### Adjustment of pressure for a prescribed density of CdSe (wurtzite)

At which pressure does the density of CdSe (wurtzite) reach 5.861 g/cm³, within 0.020 g/cm³? This is determined by calculations with PBEsol in GPAW. No settings other than 0, 1, 2 and 4 GPa were considered in the calculations.

The value obtained in the first run, at 4 GPa, is 6.053 g/cm³. The next run used 1 GPa, which gave 5.776 g/cm³. This setting was chosen on the side indicated by physics, since pressure raises the density and the preceding value was too high. The last two runs, joined by a straight line, place the target at about 1.9 GPa. At 2 GPa, the nearest setting available, 5.874 g/cm³ is obtained. The deviation from the target is within the tolerance. The search was therefore closed.